I want the share of Zr replaced by Pt at which Zr3Se2S4 (single layer) has a band gap of 1.616 eV, to within 0.040 eV. The runs are LDA calculations in SIESTA 5.4.2. The geometries come from an earlier relaxation with r2SCAN. The settings available to me are 0, 33.3, 66.7 and 100 %, and no others.

Starting point: 0 %, giving 0.877 eV. My first run was at one end of the range of settings, and its value came out too low. That leaves only settings on one side, so I ran 33.3 % next. It gives 1.059 eV. The value moved toward the target without reaching it, so I continue to 66.7 % and get 1.125 eV. Right direction, too small a step. Next run at 100 %: 1.604 eV. The result matches the target of 1.616 eV closely enough, so I end the search.